Which pressure gives Ta2Se5 (Cmmm) a change in volume per atom of -1.747 %, within 0.100 %? We address this with PBE calculations in VASP 6.6.1. Calculations are available only at 0.5, 1, 1.5 and 2 GPa.

The initial setting is 2 GPa. It yields -3.302 %. At the edge of the available range, the first setting gives a value below the target. The search is thus restricted to one side. Setting 1.5 GPa is tried next and yields -2.506 %. The last two runs define a straight line. This line meets the target at about 1.02 GPa. We use 1 GPa, the nearest available setting, and obtain -1.688 %. The search is complete after three runs, as this result lies within the tolerance.